For ZrVSe2S2 (P-3m1), the biaxial strain in the (0001) plane giving a density of states near the Fermi level of 0.46 states/eV per atom, with a tolerance of 0.01 states/eV per atom, was searched for. The calculations were carried out at the PBE level using SIESTA. The crystal structures had been relaxed beforehand with PBE+D3(BJ). The accessible settings are restricted to -1.5, 0, +1.5 and +3 %, and no runs are possible at any other value.

The search was started at 0 %. The result was 0.42 states/eV per atom. The first value lies below the target. To establish which way to proceed, a second run was carried out at +1.5 %. The result was 0.46 states/eV per atom. The tolerance is met, and the search is concluded with two runs in total.